This section locates, by HISS calculations in the unnamed plane-wave code, the pressure for which the minimum direct gap of H2C7S6 (P-1) equals 2.124 eV within 0.030 eV. The calculations start from structures previously relaxed with r2SCAN+D3(BJ). Calculations are available only at 0, 2, 4 and 6 GPa.

We begin at 4 GPa, which gives 1.951 eV. The value is too low. One run cannot indicate the direction, so we add a second run at 0 GPa, which gives 2.423 eV. Drawing a straight line through the last two results gives about 2.5 GPa for the target. At 2 GPa, the nearest setting available, the result is 2.115 eV. The result meets the target of 2.124 eV within the tolerance, ending the search after three runs.